A crystal with a mean nearest-neighbour distance of 2.30 Å (tolerance 0.03 Å) is sought among 11 crystals of four elements. Each candidate is calculated in turn, using MACE-MPA-0 in MACE.

The mean atomic mass, already known, is listed for each candidate:

| candidate | mean atomic mass (u) |
|---|---|
| Sc3Ta2N3O4 (I-4m2) | 50.2 |
| CaTi2ZnO6 (P4/mmm) | 29.7 |
| YScInN3 (Imm2) | 48.5 |
| MgSnSeC (Aem2) | 58.5 |
| CuAgSnBi (P3m1) | 124.8 |
| AlGaAsP (Pmm2) | 50.7 |
| Sc2GeTe2Se2 (Imm2) | 82.2 |
| Sr3Zr2RuO9 (P-3m1) | 46.0 |
| ScAl5In2N8 (P2/m) | 32.6 |
| Sr2ZrGeO6 (Amm2) | 43.5 |
| MnNi9PdPt (P4mm) | 73.7 |

The selection was guided by earlier results for crystals of four elements, according to which those with a higher mean atomic mass mostly have a larger mean nearest-neighbour distance.

First run, CaTi2ZnO6: mean nearest-neighbour distance 2.09 Å.

Since the result is too low, AlGaAsP follows, its mean atomic mass being higher at 50.7 u. It gives 2.41 Å.

A straight line through the last two results puts the target at a mean atomic mass of about 43.5 u. Of those left, Sr2ZrGeO6 comes nearest (43.5 u) and gives 2.05 Å.

From a straight line through the latest two points, a mean atomic mass of about 48.5 u is expected. YScInN3 (48.5 u) is calculated next: 2.31 Å.

With this result the search ends, since this crystal is the one being looked for.